## Finding a wanted lattice parameter a among crystals of space group P3m1 that contain sulfur

Calculations with SCAN in GPAW are run on 8 crystals of space group P3m1 that contain sulfur, one after the other, until one has a lattice parameter a of 4.0341 Å within 0.0200 Å. The candidates and their known mean atomic mass are listed here.

```
candidate   mean atomic mass (u)
Cd2TeS                        96
CuAsS2                        51
Zn2Be2SeS3                    40
CdZnS2                        60
ScCuS2                        43
Zn2TeS                        73
Ca2Zn2SeS3                    48
Zn2Cd2SeS3                    66
```

The choice is guided by earlier results for crystals of space group P3m1 that contain sulfur. In these, the lattice parameter a is mostly larger where the mean atomic mass is higher.

1. A first calculation on Zn2Be2SeS3 gives 3.6700 Å.
2. To bring the value up, a crystal with a higher mean atomic mass is chosen. This is Zn2Cd2SeS3 (66 u), which gives 4.0038 Å.
3. A linear estimate from the last two results gives a mean atomic mass of about 68 u. The closest remaining candidate is Zn2TeS (73 u), which gives 4.0446 Å.

This crystal is the one that was looked for.